**Setting the mean nearest-neighbour distance of Cu (fcc) by thickness of a film with (110) faces**

At which thickness of a film with (110) faces does the mean nearest-neighbour distance of Cu (fcc) reach 2.5107 Å, within 0.0030 Å? EAM calculations in LAMMPS 22 Jul 2025 answer this. Calculations are available only at 3.8, 8.8, 13.9 and 18.9 Å.

A first calculation at 3.8 Å returns 2.4768 Å. An extreme setting was tried first and returned a value below the target. The search continues on the one side left, with 13.9 Å, which gives 2.5244 Å. The target lies between the results at 3.8 Å and 13.9 Å, so the next run is at 8.8 Å. It gives 2.5105 Å. This is within the tolerance, so the search ends.